### Searching crystals that contain arsenic for a given minimum direct gap

Task: search 12 crystals that contain arsenic for a minimum direct gap of 0.544 eV within 0.050 eV, running HSE03 in VASP 6.6.1 for one candidate at a time. A separate method, PBE, was used to relax the structures first.

Known beforehand is the mean atomic mass of every candidate:

| candidate | structure | mean atomic mass (u) |
|---|---|---|
| In4As3P | Cm | 89.38 |
| Al3SbAs2 | P3m1 | 58.76 |
| GaAs | wurtzite | 72.32 |
| AlInAsP | Pmm2 | 61.92 |
| RbAsF6 | R-3 | 34.30 |
| Ga5BAs6 | Cm | 67.41 |
| Ga3SbAsP | Imm2 | 72.80 |
| Al2In3As4P | Cm | 72.91 |
| Al2GaSb2As | P3m1 | 73.69 |
| AlGa5As6 | Cm | 68.76 |
| AlInSbAs | Pmm2 | 84.62 |
| GaAl3As4 | R3m | 56.29 |

Use the trend found earlier for crystals that contain arsenic: a higher mean atomic mass mostly means a smaller minimum direct gap.

1. First, GaAl3As4. Its minimum direct gap comes out as 1.739 eV.
2. Since the value is too high, AlGa5As6 follows, its mean atomic mass being higher at 68.76 u. It yields 1.029 eV.
3. A straight line through the last two results puts the target at a mean atomic mass of about 77.28 u. Of the crystals left, Al2GaSb2As comes nearest (73.69 u), and it gives 0.597 eV.
4. To bring the value down, we choose a higher mean atomic mass. AlInSbAs has 84.62 u and gives 0.573 eV.

This is the crystal sought, found after four runs.